We search 14 crystals that contain yttrium for an effective electron mass of 1.09 mₑ, within 0.07 mₑ. The calculations use mBJ in VASP 6.6.1. One candidate is done at a time. A relaxation with PBEsol preceded these calculations.

From earlier calculations, the band gap is known for every candidate. It is listed below.

| candidate | band gap (eV) |
|---|---|
| LaY5Ta2O14 (C2/m) | 4.617 |
| LaY3Al4O12 (Im-3m) | 4.158 |
| YScAl2N4 (Cmmm) | 1.733 |
| YClO (P4/nmm) | 6.176 |
| YSc5GaN7 (Cm) | 1.288 |
| YSc2Al3N6 (P2/m) | 1.691 |
| YAlInN3 (P3m1) | 2.508 |
| Y4Hf3TiO14 (R-3m) | 4.189 |
| YTaSi2O8 (I-4m2) | 4.821 |
| YAl5N6 (P2/m) | 2.872 |
| YOF (R-3m) | 6.646 |
| LuYO3 (R3c) | 6.621 |
| YSc4AlN6 (Pm) | 1.123 |
| YAl3O6 (R3) | 6.767 |

Among crystals that contain yttrium, earlier results link the two properties. When the band gap is larger, the effective electron mass is mostly larger. The choice follows this.

For YOF, the first candidate, the calculation gives 1.40 mₑ. The result is above the target. So the next pick is YClO, with a smaller band gap of 6.176 eV. It gives 1.10 mₑ. This is the crystal that was sought.